### Searching over pressure for a target Debye temperature in LiCu2Si (Heusler)

At which pressure does the Debye temperature of LiCu2Si (Heusler) come to 548 K, within 4 K? I answered this with PBEsol calculations in VASP. The settings are limited to 0, 5, 10, 15 and 20 GPa, so any run has to use one of them.

I started at 0 GPa, which gave 478 K.

The first run, made at the limit of the available settings, produced a value that was too low. All remaining candidates therefore lay on one side of it, and of these I took 5 GPa, which gave 504 K.

The last two runs put the target at about 13.5 GPa on a straight line. At 15 GPa, the nearest available setting, I got 547 K.

Since this lies within the tolerance, no further runs were needed. The search took three runs in total.